### Setting the maximum zone-centre phonon frequency without LO shift of ZnAu (CsCl type) by adjusting the pressure

I ask at which pressure the maximum zone-centre phonon frequency without LO shift of ZnAu (CsCl type) reaches 165.30 cm⁻¹, within 2.00 cm⁻¹, and answer this with PBE calculations in Quantum ESPRESSO. For this question I was limited to 0, 4, 8 and 12 GPa.

My first run, at 4 GPa, gives 144.10 cm⁻¹. The value so far falls short of the target. To find the right direction, I make a second run at 12 GPa and find 166.14 cm⁻¹. This matches the target of 165.30 cm⁻¹ within the tolerance, so I stopped the search after two runs.